Take ZrHfSi2Ge2 (C2). We change its strain along [001] under uniaxial stress until the density is 7.686 g/cm³, within 0.005 g/cm³. The calculations are PBEsol, done in CP2K. The catch is that runs exist for -2.25, -1.5, -0.75 and 0 % and for nothing in between.

At 0 %, the first run gives 7.653 g/cm³. The value came out too low. What we know is that stretching a crystal usually lowers its density. So -0.75 % is the sensible next step. It gives 7.687 g/cm³. This meets the target 7.686 g/cm³ within the tolerance. No more runs are needed.